The task is to find which of 12 crystals that contain lead has a band gap of 1.93 eV, within 0.10 eV. The band gap is computed with HSE06@PBE in GPAW, one candidate at a time. Before these calculations, all structures had been relaxed with PBE. The mean atomic mass is already known for every candidate and is listed below.

| candidate | mean atomic mass (u) |
|---|---|
| WPbO5 (Pc) | 67.29 |
| SrSn2PbO6 (P4mm) | 62.82 |
| Pb2SeS (R-3m) | 131.36 |
| Ba2Hf3PbO9 (P4/mmm) | 77.42 |
| Al2SnPbO6 (Imm2) | 47.59 |
| Pb2TeS (P4/mmm) | 143.51 |
| ZrHfPb2O6 (I4/m) | 78.01 |
| HfAg4SnPb2Se8 (C2) | 110.93 |
| CsPbIBr2 (Pmmm) | 125.36 |
| K2SnPbBr6 (P4/mmm) | 88.35 |
| MgPbSeS (Pmm2) | 85.63 |
| CaPbSe2 (P4/mmm) | 101.31 |

In earlier results for crystals that contain lead, candidates with a higher mean atomic mass mostly showed a smaller band gap. That trend guides the selection here.

The first candidate is HfAg4SnPb2Se8, and its band gap comes out at 1.28 eV.

Since the value is too low, the next choice is K2SnPbBr6, whose mean atomic mass of 88.35 u is lower. It yields 1.62 eV.

A straight line through the last two results suggests a mean atomic mass near 67.76 u. WPbO5, at 67.29 u, is the nearest remaining candidate and yields 1.33 eV.

WPbO5 did not follow the rule of thumb and moved the result away from the target. We continue, keeping in mind that mean atomic mass is not the whole story. To bring the value up toward the target, we try a lower mean atomic mass. Al2SnPbO6, at 47.59 u, gives 1.89 eV.

Done after four runs: Al2SnPbO6 comes out at 1.89 eV, within tolerance.